The question addressed here is which of 12 crystals of 5 elements has an electronic permittivity of 7.146, within 0.100. The electronic permittivity is calculated for one candidate at a time with LDA in VASP 6.6.1.

The table below lists the band gap of every candidate, taken from earlier calculations.

```
candidate    structure  band gap (eV)
NaZnCO3F         P-6m2           2.09
BaNaZrTaO6       F-43m           2.64
BaCaScTaO6       F-43m           3.07
BaSrZrTiO6        Pmm2           2.40
Ca2ZrTiS2O4       I4mm           2.16
BaSrZrPdO6       F-43m           1.36
LaScAlBiO6          R3           2.93
BaSrZrTiO6       F-43m           2.36
BaSrHfTiO6        Pmm2           2.45
ZrTiPb2S2O4       I4mm           1.19
Ba2ScGaO4F2     I4/mmm           3.53
K2SnBiAsS6          P3           1.29
```

Earlier results for crystals of 5 elements show that those with a larger band gap mostly have a lower electronic permittivity, and this tendency guides the choice of candidates.

Starting with BaSrZrTiO6 (F-43m), the calculated electronic permittivity amounts to 5.511. Since the value falls short of the target, the search turns to a crystal with a smaller band gap, namely BaSrZrPdO6 (1.36 eV). The result is 6.454. This result is too low, so a crystal with a smaller band gap is taken next: ZrTiPb2S2O4, whose band gap is 1.19 eV. It gives 8.213. The last two results, taken along a straight line, suggest a band gap near 1.29 eV. Among those not yet calculated, K2SnBiAsS6 comes closest at 1.29 eV. Its result is 7.191. Accordingly, this is the crystal sought, and no further candidates need to be examined.